Searching crystals of space group R-3m for a wanted mean nearest-neighbour distance

We are looking for a crystal among 9 crystals of space group R-3m whose mean nearest-neighbour distance is 2.37 Å to within 0.02 Å. The mean nearest-neighbour distance is calculated for one candidate after another, using PBE in CP2K.

Here are the candidates with their mean atomic mass, which is known in advance.

| candidate | mean atomic mass (u) |
|---|---|
| Sc4GaN5 | 32.0 |
| AgPt | 151.5 |
| YIn3N4 | 61.2 |
| Nb2AlC | 56.2 |
| Ti2SiC | 34.0 |
| CuW | 123.7 |
| BaMgS2 | 56.4 |
| NaBiO2 | 66.0 |
| CaMgS2 | 32.1 |

Our choice was guided by earlier results for crystals of space group R-3m, which show that those with a higher mean atomic mass mostly also have a larger mean nearest-neighbour distance. First we calculate AgPt, which gives 2.82 Å. We need to bring the value down, so the next crystal should have a lower mean atomic mass. We pick NaBiO2 (66.0 u) and get 2.48 Å. Drawing a straight line through the last two results, we expect the target near a mean atomic mass of 38.3 u. The closest remaining candidate is Ti2SiC (34.0 u), which yields 2.27 Å. A straight line through the last two results puts the target at a mean atomic mass of about 49.2 u. Of the candidates left, Nb2AlC comes nearest, with 56.2 u, and it gives 2.37 Å. This crystal is therefore the one we set out to find, with 2.37 Å as the target, and no further candidates needed checking.